## A worked search through crystals of two elements for a given minimum direct gap

The question is which of 10 crystals of two elements has a minimum direct gap of 4.02 eV, within 0.20 eV. It is answered by calculating the minimum direct gap of the candidates one by one, with G0W0@PBE in VASP 6.6.1. The crystal structures used here had been relaxed beforehand with a different method, LDA. Each candidate has a known mean atomic mass, and these values are listed in the following table.

```
candidate    structure  mean atomic mass (u)
PbTe       zinc blende                   167
SiS2             I-42d                    31
MgO              Pm-3n                    20
ZnTe          wurtzite                    96
GeS2             I-42d                    46
Si3Ge            P-4m2                    39
SnS2             I-42d                    61
MgO          rock salt                    20
K2Se3           Cmc2_1                    63
SnO2            rutile                    50
```

Earlier results for crystals of two elements show that those with a higher mean atomic mass mostly have a smaller minimum direct gap. This is used to guide the choice of the next candidate.

A value of 7.64 eV is obtained for MgO (rock salt), the first candidate. The value is too high. The next candidate is therefore ZnTe, whose mean atomic mass of 96 u is higher, and 2.47 eV is found for it. By a linear estimate through the last two points, a mean atomic mass of about 73 u would be needed. Of the candidates not yet calculated, K2Se3 comes nearest, at 63 u, and its result is 1.57 eV. The rule of thumb does not hold for K2Se3: its result has moved away from the target. Other factors besides mean atomic mass must play a part, and the search is continued. A lower mean atomic mass should bring the value up, so SiS2 is chosen, with 31 u. Its result is 4.08 eV. With this crystal the target is reached, so no further candidates need to be calculated.